# Screening films with (11-20) faces for a target ionisation energy

We sought, among 14 films with (11-20) faces, a crystal with an ionisation energy of 6.90 eV to within 0.10 eV. Candidates were calculated one after another with r2SCAN using VASP. As a starting point, the table below lists the band gap of each candidate as obtained in earlier calculations.

| candidate | crystal structure | film | band gap (eV) |
|---|---|---|---|
| SiGe(11-20) | wurtzite | 7.9 Å, H-capped | 1.97 |
| MgCdTe2(11-20) | R3m | 9.2 Å | 2.38 |
| AlInAs2(11-20) | R3m | 8.4 Å | 1.55 |
| SrZn2N2(11-20) | P-3m1 | 7.1 Å | 0.63 |
| RbYS2(11-20) | R-3m | 4.1 Å | 3.49 |
| Si3C(11-20) | P3m1 | 6.7 Å | 0.36 |
| ScAlO3(11-20) | R-3 | 5.0 Å | 4.04 |
| BaSrO2(11-20) | P-6m2 | 5.5 Å | 1.22 |
| Al2O3(11-20) | R3m | 9.0 Å | 4.11 |
| InBSb2(11-20) | P3m1 | 4.0 Å | 0.90 |
| Mg2SeS(11-20) | – | 8 Å, S at the surface | 3.73 |
| ZnCdTe2(11-20) | P3m1 | 13.3 Å | 1.93 |
| ZnAlSbTe(11-20) | R3m | 6.5 Å | 0.84 |
| ScInO3(11-20) | R3m | 6.8 Å | 2.88 |

The choice of candidates was guided by earlier results for films with (11-20) faces, in which a larger band gap mostly goes with a higher ionisation energy.

The calculation for SrZn2N2(11-20), taken first, gives 3.44 eV. To raise the result, we selected a crystal with a larger band gap: Al2O3(11-20), at 4.11 eV. Its calculation yields 6.97 eV. The result lies within the tolerance, and this crystal is therefore the one sought.